### Finding the thickness of a film with (100) faces that gives Sr3SiO (Pnma) a chosen electron affinity

For Sr3SiO (Pnma), the electron affinity should reach 1.42 eV, give or take 0.02 eV. The setting varied is the thickness of a film with (100) faces, and each run uses PBEsol in CP2K. The crystal structures were relaxed with HSE06 before these calculations. Runs are available only at the following settings: 3.5, 7.1, 10.6 and 14.1 Å.

A first run at 7.1 Å yields 1.51 eV.

That is too high. One run does not show which way to go, so a second run follows at 10.6 Å. It gives 1.43 eV. That is within the tolerance, so the search ends here.